Screening crystals of space group I-4m2 that contain oxygen by volume per atom

There are 11 crystals of space group I-4m2 that contain oxygen to choose from. We want one whose volume per atom is 9.93 Å³, to within 0.09 Å³. The volume per atom is calculated for each candidate in turn, with MACE at the MACE-MPA-0+D3(BJ) level. The table below gives the known mean atomic mass of each candidate.

| candidate | mean atomic mass (u) |
|---|---|
| ZrHfSi2O8 | 37.82 |
| Hf2SiGeO8 | 48.81 |
| ScNbSiGeO8 | 30.55 |
| LaTaSiGeO8 | 45.71 |
| HfSi2GeO8 | 36.27 |
| TaAlO4 | 45.32 |
| Hf2SiPbO8 | 60.02 |
| Hf2SiSnO8 | 52.65 |
| Ge2CO2 | 37.85 |
| ScNbSi2O8 | 26.84 |
| NbAlSi2O8 | 25.34 |

In earlier results for crystals of space group I-4m2 that contain oxygen, candidates whose mean atomic mass is higher mostly have a volume per atom that is larger. We rely on this when choosing.

For Ge2CO2, the first candidate, we get 12.44 Å³. The result is above the target. The next candidate should have a lower mean atomic mass. We take NbAlSi2O8, whose mean atomic mass is 25.34 u, and get 9.92 Å³. The result is close enough to the target. So this crystal is the one we wanted.